Progress report: searching crystals of three elements for a chosen effective electron mass

Among 11 crystals of three elements, we want one with an effective electron mass of 0.62 mₑ, accepting a deviation of up to 0.02 mₑ. The candidates are run one by one with PBE in ABINIT 10.8.3.

For each candidate, the minimum direct gap is known from previous calculations, as listed below.

| candidate | structure | minimum direct gap (eV) |
|---|---|---|
| InAlN2 | P-4m2 | 1.1 |
| LuGaO3 | P6_3/mmc | 2.6 |
| LaCuO2 | R-3m | 2.5 |
| ZnSiN2 | P3m1 | 0.7 |
| AlIn3O6 | R3 | 1.7 |
| NaLiS | half-Heusler | 3.0 |
| MgPbO3 | R3c | 0.9 |
| SrHfO3 | P4mm | 4.1 |
| Na3IO | Pm-3m | 2.0 |
| Al2AsP | R3m | 2.1 |
| YBiO4 | I4_1/amd | 0.8 |

For crystals of three elements, previous results suggest that the minimum direct gap and the effective electron mass tend to rise together: a larger minimum direct gap mostly means a larger effective electron mass. The search makes use of this.

The first candidate is MgPbO3, and its effective electron mass comes out as 0.28 mₑ. That is too low, so the next candidate should have a larger minimum direct gap. We chose LuGaO3, whose minimum direct gap is 2.6 eV, and it gives 0.31 mₑ. Too low. We therefore moved to a larger minimum direct gap and took SrHfO3, with 4.1 eV. It yields 0.61 mₑ. The result lies close enough to 0.62 mₑ, which makes this crystal the one we wanted. The search ended after three runs.